The question addressed is which of 12 crystals that contain tin has a maximum zone-centre phonon frequency without LO shift of 407.27 cm⁻¹, within 20.00 cm⁻¹. The maximum zone-centre phonon frequency without LO shift is calculated one candidate at a time with HSE06 in the unnamed plane-wave code. The table below lists the known mean atomic mass of each candidate.

| candidate | structure | mean atomic mass (u) |
|---|---|---|
| SiSnPb2P4 | I-4 | 85.64 |
| AlCu2Sn3 | Fmm2 | 85.03 |
| CoSnO3 | R-3 | 45.13 |
| Cd2Sn2AsP3 | C2 | 78.76 |
| NiPt2Sn | P4/mmm | 141.89 |
| NiPd2Sn | P4/mmm | 97.56 |
| Ni5Sn | R32 | 68.70 |
| GeSnS4 | I-4 | 53.26 |
| SnO2 | rutile | 50.24 |
| SiSnP2 | I-42d | 52.19 |
| Ba2SnO4 | I4/mmm | 65.34 |
| V6SnSb | Pm-3 | 68.27 |

The selection is guided by a trend seen in earlier results for crystals that contain tin: where the mean atomic mass is higher, the maximum zone-centre phonon frequency without LO shift is mostly lower.

A first calculation was made for SnO2, giving 775.81 cm⁻¹.

Since the result was too high, NiPd2Sn was chosen next for its higher mean atomic mass of 97.56 u. A value of 217.33 cm⁻¹ was obtained.

According to a straight line through the last two results, a mean atomic mass of about 81.47 u is needed. The nearest remaining candidate, Cd2Sn2AsP3 (78.76 u), gave 345.04 cm⁻¹.

Drawing a straight line through the last two results gives a mean atomic mass of about 69.60 u for the target. Among those left, Ni5Sn (68.70 u) is nearest, and it yielded 268.48 cm⁻¹.

With Ni5Sn, the result moved in the wrong direction, contrary to the rule of thumb. The mean atomic mass alone is evidently not decisive, and the search was carried on. To bring the result up, a candidate with a lower mean atomic mass is needed. The next calculation is for SiSnP2, with a mean atomic mass of 52.19 u, and gives 499.69 cm⁻¹.

A linear estimate from the last two results places the target near a mean atomic mass of 58.79 u. The closest remaining candidate is GeSnS4, at 53.26 u, for which 400.18 cm⁻¹ was obtained.

This crystal is therefore taken to be the one sought, and the search is concluded after six runs.